From a set of 9 crystals of space group Cc, a crystal with a minimum direct gap of 3.9 eV, within 0.2 eV, is to be found. For this, G0W0@PBE calculations in VASP are carried out on one candidate after another. Prior to these calculations, the structures had been relaxed with PBEsol. Values of mean atomic mass, already available for each candidate, are as follows.

| candidate | mean atomic mass (u) |
|---|---|
| SiGeN2O | 28.9 |
| Al2S3 | 30.0 |
| Al2Se3 | 58.2 |
| AlGa2N3 | 34.7 |
| SiO2 | 20.0 |
| Al2Te3 | 87.4 |
| GaAgTeSe | 96.0 |
| TiSiN2O | 24.0 |
| Al2GaP3 | 36.1 |

The choice of the next candidate is guided by earlier results for crystals of space group Cc, in which a higher mean atomic mass is mostly accompanied by a smaller minimum direct gap.

The first candidate is Al2Se3, with a calculated minimum direct gap of 3.2 eV. Since the value falls short of the target, the next candidate should have a lower mean atomic mass. The calculation for AlGa2N3, whose mean atomic mass is 34.7 u, gives 3.8 eV. This satisfies the tolerance, so the crystal is the one sought. The search required two runs in total.